One candidate at a time, revPBE runs in SIESTA 5.4.2 look for a crystal among 11 films with (100) faces with an electron affinity of 2.181 eV, within 0.100 eV. All crystal structures had been relaxed with another method, PBEsol, before these runs. The table lists the band gap of each candidate, as known from earlier calculations.

| candidate | crystal structure | film | band gap (eV) |
|---|---|---|---|
| NaLiAsPN4(100) | I-4 | 4.9 Å | 2.5 |
| Zr2SO3(100) | – | 10 Å, S at the surface | 1.4 |
| HfSiO4(100) | Pmn2_1 | 8.9 Å | 3.2 |
| ZnBeGeSnP4(100) | I-4 | 13.5 Å | 0.2 |
| BaScIO2(100) | Cmcm | 6.0 Å | 2.6 |
| HfO2(100) | P4_2/nmc | 3.6 Å | 4.0 |
| Mg2SiSnN4(100) | I-4 | 11.8 Å | 0.2 |
| ZrTiO4(100) | C2/m | 5.1 Å | 2.3 |
| Zr2SeO3(100) | – | 10 Å, Se at the surface | 0.7 |
| Ga2O3(100) | C2/m | 11.9 Å | 2.3 |
| Si2GeC(100) | Pmn2_1 | 10.1 Å | 0.3 |

Among films with (100) faces, those whose band gap is larger have mostly shown a smaller electron affinity in earlier results. The search uses this as a guide.

1. The first candidate, ZrTiO4(100), gives 3.099 eV.
2. The result is too high. Next comes HfSiO4(100), whose band gap is larger (3.2 eV). It gives 2.126 eV.

The result meets the target of 2.181 eV, which ends the search with this crystal.